**Ionisation energy of Al2SbP (R3m) as a function of thickness of a film with (11-20) faces**

Here the ionisation energy of Al2SbP (R3m) should come out at 5.40 eV, within 0.04 eV. The unknown is the thickness of a film with (11-20) faces. We search for it with PBE0@PBE runs in GPAW. Before these calculations, each crystal structure had been relaxed with r2SCAN. We can only run the calculations at 4.1, 8.3, 12.4 and 16.6 Å.

To begin, we take 8.3 Å. This yields 5.81 eV. That is too high. A second point is needed to see the trend. At 16.6 Å the value is 5.42 eV. That lies within the tolerance. The search is complete after two runs.